Tuning the band gap of WMoSe4 (single layer) by biaxial strain in its plane

The band gap of WMoSe4 (single layer) is to reach 2.188 eV, within 0.008 eV, by a suitable choice of biaxial strain in its plane. Calculations with GLLB-SC in GPAW find it. The structures had been relaxed beforehand with a different method, PBEsol. The search is restricted to -0.5, 0, +0.5 and +1 %, since no other settings can be run.

We begin at +0.5 % and obtain 2.106 eV. This is too low, and one run cannot show which way to go, so a second run is made at 0 %. It gives 2.164 eV.

The last step pointed the right way but stopped short. At -0.5 %, further on, the result is 2.204 eV. No setting meets the tolerance. The target 2.188 eV lies between the results for the neighbours -0.5 % and 0 %, but neither is close enough. The nearer is -0.5 %, with 2.204 eV, and a straight line between the two reaches 2.188 eV at about -0.30 %.

All runs described above appear in the table below, in the sequence in which they were carried out.

```
strain (%),band gap (eV)
0.5,2.106
0,2.164
-0.5,2.204
```